Among 8 crystals that contain magnesium, one with a band gap of 5.70 eV, within 0.10 eV, was sought. Each candidate was calculated in turn with PBEsol0 in VASP. The structures used here came from an earlier relaxation with r2SCAN.

The mean atomic mass of each candidate was already known and is listed below.

```
candidate  structure  mean atomic mass (u)
MgO         P4_2/mnm                 20.15
Ca2MgWO6       Fm-3m                 38.43
MgSe       rock salt                 51.64
Mg2TeSe       P4/mmm                 63.80
MgHfO3          P4mm                 50.16
Ba2MgWO6       Fm-3m                 57.88
MgTe       rock salt                 75.95
MgHgTeSe         R3m                107.87
```

Earlier results for crystals that contain magnesium showed that those with a higher mean atomic mass mostly had a smaller band gap. This guided the choice of candidates.

1. The search began with MgHgTeSe, which gave 1.27 eV.
2. The value was below the target. A lower mean atomic mass was needed, and Ca2MgWO6, at 38.43 u, gave 4.93 eV.
3. By a straight line through the last two points, the target lay at a mean atomic mass of about 23.82 u. Among the remaining candidates MgO was nearest (20.15 u) and gave 5.74 eV.

The crystal sought had been found, after three runs.